For 12 crystals of space group I4/mmm, the question is which one has a maximum atomic spin moment of 2.79 μB within 0.09 μB. Runs use PBEsol with FLEUR, one crystal at a time. Structures used here come from an earlier relaxation with r2SCAN.

Known density of states near the Fermi level of the candidates, from earlier calculations:

| candidate | DOS within 0.2 eV of the Fermi level (states/eV per atom) |
|---|---|
| CoNi3 | 1.350 |
| VAg8 | 0.705 |
| ThFe2 | 1.247 |
| Sr2VO4 | 0.325 |
| VCu8 | 0.726 |
| VPb2O4 | 0.307 |
| MnNi3 | 1.294 |
| TiTa2Cr2C5 | 0.499 |
| VRh2Sn | 0.908 |
| ThMn2 | 1.449 |
| CaCo2As2 | 0.545 |
| Ti3Cu4 | 0.535 |

The candidates are crystals of space group I4/mmm. Earlier results for crystals of space group I4/mmm indicate that a higher density of states near the Fermi level mostly comes with a larger maximum atomic spin moment, and this guides which candidate is tried.

Starting with VPb2O4, the calculated maximum atomic spin moment is 0.80 μB. This is too low, so a crystal with a higher density of states near the Fermi level is next: ThFe2, with 1.247 states/eV per atom. It gives 2.08 μB. Below target, so a higher density of states near the Fermi level is needed. ThMn2, at 1.449 states/eV per atom, gives 2.85 μB. The search stops here, since this crystal meets the target. Total: three runs.